Using LDA as run in GPAW 26.7.0, calculations are performed for TiN (rock salt) at several values of the share of Ti replaced by In until its mean nearest-neighbour distance lies within 0.010 Å of 2.180 Å. Only the settings 0, 25, 50, 75 and 100 % are available for the runs.

Starting at 100 %, the calculation returns 2.299 Å. The search began at one of the two extreme settings, and the value obtained there was too high. This leaves only the settings on a single side as options, and 50 % was run next. It gave 2.182 Å. This is within the tolerance, and the search ends here after two runs.